The target is an electron affinity of 5.089 eV, with a tolerance of 0.080 eV. The candidates are 15 single layers that contain sulfur. The electron affinity comes from HSEsol calculations in VASP, one crystal at a time. All calculations start from structures that had been relaxed with PBE. Earlier calculations provide these values of the band gap:

```
candidate,band gap (eV)
CuInS2,2.349
ZrHf2TiS8,1.472
Hf2Se3S,1.375
ZrHfSeS5,1.780
Hf3SnS8,0.844
Sc2Ge2S5,1.456
WMoTe2S2,1.738
MgSnP2S6,2.639
Ge2Sb2S5,0.969
ZrS2,1.956
Sc2Se2S,2.129
WMo3S8,2.173
Ti3Se5S,1.478
ZrHfSe2S2,1.223
GeSnSe2S2,0.862
```

Earlier results for single layers that contain sulfur show that a larger band gap mostly goes with a smaller electron affinity. This guides the choice of candidates.

The search starts with ZrHfSeS5. The result is 4.582 eV. Too low. Hf2Se3S is chosen next for its smaller band gap of 1.375 eV. The result is 4.902 eV. The last two points, joined by a straight line, reach the target near a band gap of 1.138 eV. ZrHfSe2S2 is the nearest candidate left (1.223 eV). It gives 5.151 eV. This crystal is the one sought. The search ends.